This entry tracks a search over strain along [11-20] under uniaxial stress for MgZnCd2S4 (P3m1). The target is a volume per atom of 23.21 Å³ within 0.02 Å³, and each run uses PET-MAD-S 1.6 in UPET 0.3.1. Only -3.6, -2.4, -1.2 and 0 % are available as settings for the runs.

A first run is made at −2.4 % and gives 23.00 Å³. Current result is too low, and stretching a crystal usually gives it more volume. That points to 0 %, which comes out at 23.20 Å³. Close enough to 23.21 Å³. Done after two runs.